For Ga3AlN4 (Pm), the aim was to find the biaxial strain in the (001) plane at which the minimum direct gap came to 2.298 eV, to within 0.009 eV. This was done by calculations with PBE, using Quantum ESPRESSO 7.5. No settings other than -3, -2, -1 and 0 % could be used for the runs.

The first run, at 0 %, gave 2.229 eV. A value that was too low came from the first run, which had used the outermost setting. This left settings on a single side, and the run with -2 % that came next gave 2.362 eV. By a linear estimate through the last two points, the target lay at about -1.0 %. At -1 %, the nearest setting that could be used, the result was 2.301 eV. It fell within the tolerance, so the search stopped at this point.